Suppose we need the volume per atom of TiSi2 (Cmcm) to be 14.5 Å³, within 0.1 Å³. We find the share of Si replaced by Al that achieves this by calculating with MACE-MPA-0 in MACE at one setting after another. Only a fixed set of settings is available for the runs, namely 0, 37.5, 50, 75 and 100 %.

The first run, at 100 %, gives 15.9 Å³.

We started at the edge of the range of settings. That result was too high, which left only the settings on one side as candidates. Of these, 75 % came next, with a result of 15.4 Å³.

A straight line through the last two runs reaches the target at about 30 %. The nearest available setting is 37.5 %, which gives 14.8 Å³.

We are closer but not there yet. Continuing in the same direction to 0 %, we find 14.3 Å³.

The search ends without a setting that meets the target. The target of 14.5 Å³ lies between the results for 0 % and 37.5 %, which are neighbouring settings, but neither result is within the tolerance. The closer of the two is 0 %, with 14.3 Å³. A straight line between the two results reaches the target at about 15 %.